For NaI (rock salt), the share of Na replaced by K is sought that gives a mean nearest-neighbour distance of 3.30 Å to within 0.02 Å. Each setting is evaluated with PBEsol in VASP. Because the runs were restricted to 0, 25, 50, 75 and 100 %, intermediate settings are not considered here.

For the first run, at 75 %, the value obtained is 3.44 Å. The value is too high. Since one run alone does not indicate the direction, a second calculation follows at 25 %, yielding 3.29 Å. This lies within the tolerance, and the search ends.